# Finding the biaxial strain in the (0001) plane that gives Na3LiS4 (P3m1) the wanted volume per atom

We want to know at what biaxial strain in the (0001) plane the volume per atom of Na3LiS4 (P3m1) comes to 20.750 Å³, give or take 0.070 Å³. To find out, we run PBEsol in VASP 6.6.1. You can pick from -2, -1, 0, +1 and +2 %, and no other settings are possible for the runs.

Starting at 0 %, we obtain 20.378 Å³. It helps to remember that stretching a crystal usually gives it more volume. Our value is too low, so +2 % is the next setting on the right side, and it gives 21.043 Å³. The linear estimate from the last two runs is about +1.1 %. At +1 %, the nearest available setting, we get 20.708 Å³. That is close enough to 20.750 Å³, and the search ends after three runs.